## Setting the band gap of CaMgTe2 (P3m1) by biaxial strain in the (0001) plane

This search finds the biaxial strain in the (0001) plane that gives CaMgTe2 (P3m1) a band gap of 3.055 eV, within 0.030 eV. Each run is a G0W0@PBE calculation in VASP 6.6.1. The crystal structures were relaxed beforehand with PBEsol. Calculations are available only at 0, +1.2, +2.4 and +3.6 %.

Run one, at 0 %: 3.588 eV.

An extreme setting was tried first and returned a value above the target. The search continues on the one side left, with +1.2 %, which gives 3.442 eV.

A straight line through the two latest results meets the target near +4.4 %, so the next run uses +3.6 % and gives 3.038 eV.

That result meets the target of 3.055 eV within the tolerance. The search stops after three runs.